In this example, the question is which of 9 films with (001) faces that contain tin has a surface energy of 0.5 J/m², within 0.1 J/m². We calculate the surface energy for one candidate at a time, using PBE in GPAW.

Earlier calculations give the mean nearest-neighbour distance of each candidate, listed in the table below.

```
candidate	crystal structure	film	mean nearest-neighbour distance (Å)
SnS2(001)	Fd-3m	13.2 Å	2.5561
GeSnO4(001)	P2/c	5.1 Å	1.8186
CdSnO3(001)	Pnma	5.6 Å	2.0745
SnO2(001)	rutile	9.7 Å	2.0210
AuSn4(001)	Ccce	6.6 Å	2.7414
Ga2Ni3Sn2(001)	C2/m	9.8 Å	2.4583
NiCu2Sn(001)	Cmcm	8.6 Å	2.5960
BaAg2SnS4(001)	I222	4.2 Å	2.5225
HfSnO4(001)	P2/c	5.3 Å	2.0603
```

Since earlier results for films with (001) faces that contain tin show that a larger mean nearest-neighbour distance mostly comes with a lower surface energy, the mean nearest-neighbour distance gives us a hint about where to look.

1. First on the list is NiCu2Sn(001), which gives a surface energy of 1.0 J/m².
2. That is too high, so next is a crystal with a larger mean nearest-neighbour distance: AuSn4(001), at 2.7414 Å. It gives 0.4 J/m².

Here we have found the crystal we wanted, after two runs.